The task is to find the biaxial strain in the (0001) plane at which Ti2SiGe (P-6m2) has a Fermi velocity of 2.93 ×10⁵ m/s. A deviation of 0.02 ×10⁵ m/s is allowed. Each run is a calculation with LDA, done in Quantum ESPRESSO 7.5. The runs can be done at -2.4, -1.6, -0.8 and 0 %. No other settings are possible.

Start with 0 %. The calculation returns 3.01 ×10⁵ m/s.

The first run used a setting at one end of the range, and its value is too high. Only settings on one side remain. The next run uses -1.6 %. It gives 2.83 ×10⁵ m/s.

Fit a straight line to the last two points. The target falls at about -0.71 %. So the next run is at -0.8 %. It gives 2.94 ×10⁵ m/s.

That is within the tolerance, and no further run is needed.